Among 11 aluminium vacancies, one is sought whose defect formation energy equals 7.2 eV within 0.3 eV. Each candidate is calculated in turn with PBE in Quantum ESPRESSO 7.5.

For each candidate, the outward shift of the neighbours has already been calculated. These values are given in the table that follows.

```
candidate	crystal structure	defect	mean outward shift of neighbours (Å)
BaAlCdSi2	P3m1	Al vacancy, cell of 29 atoms	-0.785
TiAlNi2	Heusler	Al vacancy, cell of 31 atoms	-0.004
Al6C3N2	R-3m	Al vacancy (next to 1 C and 3 N), cell of 32 atoms	0.147
AlCuPt2	Pmmm	Al vacancy, +1% biaxial strain in the (100) plane, cell of 31 atoms	-0.010
BaAlGe	P-6m2	Al vacancy, cell of 23 atoms	-0.100
YScAlN3	P3m1	Al vacancy, cell of 23 atoms	0.144
NaAlO2	R-3m	Al vacancy, +1.2% biaxial strain in the (0001) plane, cell of 27 atoms	0.186
GaAlN2	P3m1	Al vacancy, cell of 35 atoms	0.242
InAlN2	P3m1	Al vacancy, cell of 35 atoms	0.388
Al3Co	P4/mmm	Al vacancy (13-fold site), cell of 31 atoms	-0.028
SrAl4	I4/mmm	Al vacancy (4-fold site), cell of 24 atoms	-0.263
```

Earlier results for aluminium vacancies show that those with a larger outward shift of the neighbours mostly have a higher defect formation energy. This guides the choice of candidates. The calculation for the Al vacancy in BaAlGe, the first candidate, gives 0.9 eV. Because the last result is too low, the search moves to a crystal with a larger outward shift of the neighbours, namely the Al vacancy in InAlN2 (0.388 Å). The result is 8.1 eV. A straight line fitted to the previous two results reaches the target at an outward shift of the neighbours of about 0.327 Å. Of those not yet calculated, the Al vacancy in GaAlN2 (0.242 Å) comes nearest and yields 8.8 eV. Here the rule of thumb fails: the Al vacancy in GaAlN2 moves the result away from the target. The outward shift of the neighbours alone cannot predict the outcome, so the search proceeds. Since the result is above the target, a crystal with a smaller outward shift of the neighbours is chosen next. This is the Al vacancy in YScAlN3, whose outward shift of the neighbours is 0.144 Å, and its result is 7.4 eV. Since this result is within the tolerance of the target value, the search among the candidates is complete.